The question is which biaxial strain in the (100) plane gives Ga2CdTe4 (I-4) a mean nearest-neighbour distance of 2.668 Å, to within 0.001 Å. I answered it with PBEsol calculations in VASP 6.6.1. Runs are only available at -2, -1, 0, +1 and +2 %.

A first run at 0 % gives 2.659 Å.

Since stretching a crystal usually moves its atoms apart and the value so far is too low, +1 % is the next setting to try. It gives 2.664 Å.

A straight line through the last two runs reaches the target at about +1.8 %. The nearest available setting is +2 %, which gives 2.668 Å.

Close enough to 2.668 Å, so that ends the search after three runs.